Among 14 crystals that contain bismuth, I searched for one with a formation energy of -2.92 eV/atom, within 0.10 eV/atom. The calculations used r2SCAN in the unnamed plane-wave code, one candidate per run. Each candidate's volume per atom is known from earlier calculations, as follows:

| candidate | volume per atom (Å³) |
|---|---|
| LaAl2BiO6 (R32) | 10.84 |
| Au2BiCl (R3m) | 27.62 |
| CaMgBiF (P4/nmm) | 22.38 |
| LaGa2BiO6 (I-42m) | 11.63 |
| Y2BiO2 (I4/mmm) | 20.19 |
| TaNbBi2 (Imm2) | 22.93 |
| Gd4BiSbN4 (P4/mmm) | 21.65 |
| RbK2Bi (Heusler) | 40.99 |
| NaBiS2 (P-6m2) | 29.80 |
| TlBi (zinc blende) | 41.13 |
| SrTiBi2O6 (P4/mmm) | 15.80 |
| NbBiO4 (P-4m2) | 12.47 |
| NaMgBi (P4/nmm) | 28.90 |
| AlInBi2 (Amm2) | 28.38 |

The choice was guided by earlier results for crystals that contain bismuth. In those, a larger volume per atom mostly came with a higher formation energy. The search began with LaGa2BiO6. That gives -2.27 eV/atom. That is too high. So the next candidate has a smaller volume per atom: LaAl2BiO6, at 10.84 Å³. It gives -2.93 eV/atom. LaAl2BiO6 meets the target with -2.93 eV/atom. That took two runs.